# Which of the crystals that contain europium has the wanted net spin moment per atom

There are 12 crystals that contain europium to choose from. The target is a net spin moment per atom of 0.6 μB, with a tolerance of 0.1 μB. The candidates are calculated one after another with PBEsol in VASP 6.6.1. Earlier calculations provide the mean nearest-neighbour distance of all candidates. These values are listed below.

| candidate | structure | mean nearest-neighbour distance (Å) |
|---|---|---|
| EuZrCl2O2 | P4mm | 2.43 |
| LaEuP2O8 | I-4m2 | 1.69 |
| Eu2TeS | R-3m | 2.97 |
| Eu2TiSnO6 | P4/mmm | 2.11 |
| EuAgSb | P6_3/mmc | 2.93 |
| LaEuMn2O6 | P4/mmm | 2.06 |
| EuSnN2 | P3m1 | 2.15 |
| EuGeSb2 | P3m1 | 2.76 |
| EuReBiSb | I4/mmm | 2.94 |
| EuRh2Si2 | I4/mmm | 2.53 |
| Eu2ZnCd | P4/mmm | 3.20 |
| SrEuAl6Ru4 | P6/mmm | 2.65 |

We use a trend to guide the search. For crystals that contain europium, earlier results link a larger mean nearest-neighbour distance to a larger net spin moment per atom in most cases.

1. I started with EuSnN2. The calculation gives 1.7 μB.
2. The last result is above the target. So I looked for a smaller mean nearest-neighbour distance. LaEuP2O8 has a mean nearest-neighbour distance of 1.69 Å and gives 0.5 μB.

The target of 0.6 μB is met within the tolerance. The search over crystals took two runs.